The biaxial strain in the (0001) plane is sought at which the volume per atom of Mo2TeSe3 (P3m1) comes to 20.562 Å³, within 0.050 Å³. The volume per atom is calculated with PET-OMat-S+D3(BJ) in UPET. Only the settings -1.5, -0.75, 0, +0.75 and +1.5 % are available for calculation.

The first run is at 0 % and gives 20.799 Å³.

The value is too high. Given that stretching a crystal usually gives it more volume, the appropriate next setting is −1.5 %. The run with −1.5 % gives 20.344 Å³.

By a straight line through the last two points, the target lies at about −0.78 %. Next run at −0.75 %, the nearest possible setting, gives 20.571 Å³.

This is within the tolerance, and the search ends.